Volume per atom of crystals that contain niobium: search for a set value

We seek, among 14 crystals that contain niobium, one whose volume per atom is 11.3 Å³ within 0.2 Å³, calculating the volume per atom of one candidate at a time with SevenNet-0 in SevenNet. The mean atomic mass of each candidate is already known:

```
candidate           mean atomic mass (u)
KNbO3 (R3m)                        36.00
NbSi4C5 (I-4m2)                    26.53
Nb2P5 (Pnma)                       48.67
K2NbBiO6 (P4/mmm)                  47.61
ZrNbPb2O6 (P4/mmm)                 69.45
Cs3TaNb2O9 (Cmmm)                  60.63
BaCaScNbO6 (R3)                    41.13
Mg2ScNbO6 (Pmm2)                   28.25
Ta2Nb2RuMoN6 (P-6)                 69.06
TaNbP2 (Imm2)                      83.95
NbCuWO6 (R3)                       48.48
Sc2TaNbO8 (Pmma)                   40.98
ZrNbSi4 (Amm2)                     49.41
Sr2NbSnO6 (I4/m)                   48.29
```

For crystals that contain niobium, earlier results indicate that mean atomic mass and volume per atom mostly rise together: a higher mean atomic mass usually means a larger volume per atom. The next candidate is picked on this basis.

1. The first candidate is ZrNbPb2O6. Its volume per atom: 14.4 Å³.
2. Too high, so a crystal with a lower mean atomic mass is next: KNbO3, with mean atomic mass 36.00 u. It gives 13.7 Å³.
3. Too high. Next candidate, lower in mean atomic mass: NbSi4C5 (26.53 u), with 11.2 Å³.

This meets the target of 11.3 Å³, so the search ends with this crystal.